## Targeting a prescribed mean nearest-neighbour distance of NbC (rock salt) via the pressure

We determine the pressure at which the mean nearest-neighbour distance of NbC (rock salt) reaches 2.247 Å within 0.001 Å, using PBE calculations in VASP 6.6.1. Calculations are available only at the following settings: 0, 2.5, 5, 7.5 and 10 GPa.

The first run, at 0 GPa, gives 2.253 Å.

The current value is too high. Since pressure usually brings the atoms closer together, the next run uses 2.5 GPa and gives 2.247 Å. This lies within the tolerance, and the search ends.